The aim was to find which of 10 crystals of space group Pm that contain phosphorus has a density of 5.245 g/cm³, within 0.080 g/cm³. Candidates were calculated one after another using PET-OMAD-S in UPET. The candidates and their known mean atomic mass are listed below.

<table>
<tr><th>candidate</th><th>mean atomic mass (u)</th></tr>
<tr><td>In4SbAsP2</td><td>89.74</td></tr>
<tr><td>Fe3NiP4</td><td>43.77</td></tr>
<tr><td>ScAlGaBP4</td><td>34.55</td></tr>
<tr><td>Al7InSb3As2P3</td><td>56.98</td></tr>
<tr><td>Ga4SbAsP2</td><td>67.19</td></tr>
<tr><td>Al2GaInAs3P</td><td>61.78</td></tr>
<tr><td>In3SbAsP</td><td>95.35</td></tr>
<tr><td>Al4SbAsP2</td><td>45.82</td></tr>
<tr><td>Al4SbAs2P</td><td>51.31</td></tr>
<tr><td>Ga3InSbAs2P</td><td>78.32</td></tr>
</table>

Earlier results for crystals of space group Pm that contain phosphorus show that those with a higher mean atomic mass mostly have a higher density. This trend guides the choice of candidates. The first candidate was In3SbAsP, with a density of 5.427 g/cm³. The value was too high. The next candidate, In4SbAsP2, has a lower mean atomic mass of 89.74 u, and it gave 5.271 g/cm³. It is therefore the crystal that was looked for. The search required two runs.